The question is at which biaxial strain in the (110) plane the minimum optical phonon frequency of TiH2 (I4/mmm) reaches 1135.5 cm⁻¹, within 0.5 cm⁻¹. Calculations with PBEsol in VASP 6.6.1 answer it. The set of accessible settings is limited to -1, -0.5, 0, +0.5 and +1 %.

The search starts at 0 %. The result is 1143.5 cm⁻¹. This value is too high. One run does not show which way to go. A second run is therefore made at -0.5 %. It gives 1144.1 cm⁻¹.

Turning around, the next run is at +1 %. The result is 1135.7 cm⁻¹. The target of 1135.5 cm⁻¹ is met within the tolerance. The search stops here.